## Search over strain along [11-20] under uniaxial stress for a chosen volume per atom of Bi2Se (P-3m1)

This entry records a search over strain along [11-20] under uniaxial stress for Bi2Se (P-3m1). The target is a volume per atom of 30.46 Å³, within 0.01 Å³, and each run is a PBE+D3(BJ) calculation in VASP. The available runs cover 0, +1.2, +2.4 and +3.6 % and nothing in between.

The run at +3.6 % comes out at 30.53 Å³. With the value too high, I used what is known from physics: stretching a crystal usually gives it more volume. That pointed me to +1.2 %, and the run gave 30.38 Å³. The linear estimate from the last two points is +2.5 %. I take +2.4 % as the nearest available setting. It gives 30.46 Å³. This result meets the target within the tolerance, and three runs were enough.